I looked for a crystal among 15 crystals of four elements with a band gap of 2.35 eV, give or take 0.10 eV. Each candidate was calculated in turn with r2SCAN+rVV10 in VASP 6.6.1. Before these calculations, the structures had been relaxed with PBE. I had the mean atomic mass for every candidate beforehand. Here it is:

| candidate | mean atomic mass (u) |
|---|---|
| LiMg2In2Ir3 (P-4m2) | 107.7 |
| SiGeSn2O8 (Pm) | 38.8 |
| LaY2ScO6 (R3) | 45.8 |
| ZrHfTi2O8 (P-1) | 41.1 |
| TiSnSO2 (P4/mmm) | 46.1 |
| Co3Ag3Au2Sn4 (P2/m) | 114.1 |
| AlGa3InAs5 (R3m) | 72.6 |
| La2ScAlO6 (P4/mmm) | 44.6 |
| InSbTeS2 (Imm2) | 85.7 |
| GaIn2As2N (I-4m2) | 77.2 |
| TiVW2N2 (Imm2) | 82.4 |
| TiCrCN (Pmmm) | 31.5 |
| AlGa4InN6 (P3m1) | 42.1 |
| Ni3IrSi2Ge2 (Pm) | 71.2 |
| Sr2ZrPbO6 (C2/m) | 57.0 |

For crystals of four elements, earlier results point to a pattern: a higher mean atomic mass usually comes with a smaller band gap. That is what I went by here.

The search starts at InSbTeS2, whose band gap is 0.30 eV. Too low. I moved to LaY2ScO6, whose mean atomic mass is lower at 45.8 u, and got 4.71 eV. From a linear estimate over the last two runs, the mean atomic mass should be about 67.2 u. The closest remaining candidate is Ni3IrSi2Ge2 at 71.2 u, which gives 0.00 eV. Drawing a straight line through the last two results points to a mean atomic mass near 58.5 u. I ran Sr2ZrPbO6, with 57.0 u, and got 2.35 eV. This crystal is the match, and the search is finished after four runs.